Of 11 crystals with the half-Heusler structure, the aim was to identify one with a maximum atomic spin moment of 4.345 μB, to within 0.100 μB. The maximum atomic spin moment was obtained with PBEsol in CP2K, candidate by candidate.

Before the search, the volume per atom of every candidate was available from earlier work, and these values were tabulated as follows.

```
candidate  volume per atom (Å³)
MnCoSb                     16.2
MnPtSb                     19.9
HfTiSi                     20.3
CoMoSi                     13.9
VNiSb                      16.8
VNiAs                      14.4
MnNiSb                     16.9
MnPdSb                     19.8
CoNiSi                     12.5
VNiSi                      13.3
TiFeSb                     17.4
```

The choice was guided by earlier results for crystals with the half-Heusler structure, in which a larger volume per atom mostly went with a larger maximum atomic spin moment.

1. First, VNiAs was calculated, with a result of 1.951 μB.
2. As the result lay below the target, MnPdSb was taken next for its larger volume per atom of 19.8 Å³, and it gave 4.353 μB.

The search therefore ended with this crystal, which came within the tolerance of the target.